## Search among crystals that contain iodine for a chosen formation energy

PET-OMat-S calculations in UPET are used to find, among 9 crystals that contain iodine, one with a formation energy of -1.153 eV/atom. A result within 0.030 eV/atom counts as a match. Candidates are calculated one by one.

The table lists the mean nearest-neighbour distance of each candidate, taken from earlier calculations.

| candidate | mean nearest-neighbour distance (Å) |
|---|---|
| Li2PdI6 (I4/mmm) | 2.961 |
| Cd2Cu3AgI8 (C2) | 2.683 |
| Ca2SnPI3 (P4/mmm) | 3.094 |
| CsGeI3 (R3m) | 3.079 |
| NaGeI3 (P2_1/m) | 2.861 |
| Na2PdI6 (I4/mmm) | 2.965 |
| CsSnIBrCl (Pmm2) | 3.113 |
| CsSnIBr2 (P4/mmm) | 3.236 |
| Cs2Ge2I3Br3 (Pmmm) | 3.108 |

The choice is guided by earlier results for crystals that contain iodine. In these, a larger mean nearest-neighbour distance mostly comes with a lower formation energy. First candidate: CsGeI3, with a formation energy of -0.970 eV/atom. The result is above the target. The next candidate should have a larger mean nearest-neighbour distance. CsSnIBrCl, at 3.113 Å, gives -1.337 eV/atom. A linear estimate from the last two results gives a mean nearest-neighbour distance of about 3.096 Å. The closest remaining candidate is Ca2SnPI3, at 3.094 Å. The result is -1.062 eV/atom. This is too high. A crystal with a larger mean nearest-neighbour distance is next: Cs2Ge2I3Br3, with 3.108 Å. It gives -1.084 eV/atom. Search closed without a match after four runs. The results so far and the search rule put the wanted mean nearest-neighbour distance between 3.108 Å and 3.113 Å. No untried candidate has a mean nearest-neighbour distance in that interval. The closest result was that of Cs2Ge2I3Br3, at -1.084 eV/atom.